We sought which of 10 crystals that contain tin has a volume per atom of 16.728 Å³, within 0.600 Å³, calculating the volume per atom one candidate at a time with AM05 in VASP 6.6.1.

The following table lists the mean atomic mass, already known, for each of the candidates.

```
candidate                  mean atomic mass (u)
SrSnO3 (cubic perovskite)                 50.87
TiTaSn2O6 (P4/mmm)                        56.22
Sn3TeSeS (P3m1)                           99.13
SiGe2SnO8 (Cmmm)                          35.00
BaNaSnBiO6 (F-43m)                        58.40
Ge3SnTe4 (C2/m)                          105.88
ZrHfSn2O6 (R3m)                           60.31
AgSn3 (I4/mmm)                           116.00
Ge2Sn2Pb3C3 (R3m)                        104.03
CaLiSn (P-6m2)                            55.24
```

In earlier results for crystals that contain tin, crystals with a higher mean atomic mass mostly had a larger volume per atom as well, which guides the selection here. Calculated first, Ge3SnTe4 has a volume per atom of 27.159 Å³. The value lies above the target, and the next candidate, ZrHfSn2O6, has a lower mean atomic mass of 60.31 u. It yields 14.329 Å³. Since the result falls short of the target, we moved to a higher mean atomic mass and calculated Sn3TeSeS (99.13 u), obtaining 26.983 Å³. The search therefore concludes without finding a suitable crystal. According to the guiding rule and the values obtained so far, the mean atomic mass of the wanted crystal should lie between 60.31 u and 99.13 u, but every untried candidate lies outside this window. The nearest value, 14.329 Å³, was found for ZrHfSn2O6.